# Dependence of the mean nearest-neighbour distance of LaAs (rock salt) on biaxial strain in the (001) plane

Calculations with MACE-MPA-0 in MACE are used to find the biaxial strain in the (001) plane at which LaAs (rock salt) has a mean nearest-neighbour distance of 3.0738 Å, within 0.0050 Å. Only the settings -3, -2, -1 and 0 % are available for runs.

The search is started at 0 %, where 3.1016 Å is obtained. The value obtained so far is too high. Since stretching a crystal usually moves its atoms apart, −1 % was run next, and 3.0705 Å was obtained.

This lies within the tolerance of the target, and the search is stopped here. An interpolation between the runs gives about −0.89 % for exactly 3.0738 Å.